Among 10 crystals that contain lead, we look for one whose elastic constant C11 is 147.64 GPa, to within 4.00 GPa. Each candidate is calculated separately with PET-OMat-S, using UPET.

The following table gives the mean nearest-neighbour distance for each candidate, as obtained in earlier calculations.

| candidate | structure | mean nearest-neighbour distance (Å) |
|---|---|---|
| CoPb2 | I4/mcm | 2.8829 |
| MgPb2Te2Se | P-3m1 | 3.0611 |
| SnPb2Te2Se | P-3m1 | 3.1664 |
| ZnCo4Pb | P-6m2 | 2.4075 |
| Sc2Pd2Pb | P4/mbm | 2.8436 |
| Pb3SeS2 | P-3m1 | 3.0310 |
| LaPbBi2 | P4/mmm | 3.5130 |
| Y2MnNiPb2 | P-4m2 | 2.8880 |
| NdSn2Pb | P4/mmm | 3.4174 |
| ZnPb3S4 | R-3m | 2.8545 |

Among crystals that contain lead, a larger mean nearest-neighbour distance has mostly gone together with a lower elastic constant C11 in earlier results. This helps us decide which candidate to try next.

We start the search with SnPb2Te2Se and obtain 66.69 GPa. We are below the target, and a crystal with a smaller mean nearest-neighbour distance comes next: Sc2Pd2Pb, at 2.8436 Å. Its result is 147.36 GPa. That matches the target of 147.64 GPa, so this is the crystal we wanted, and the search is complete after two runs.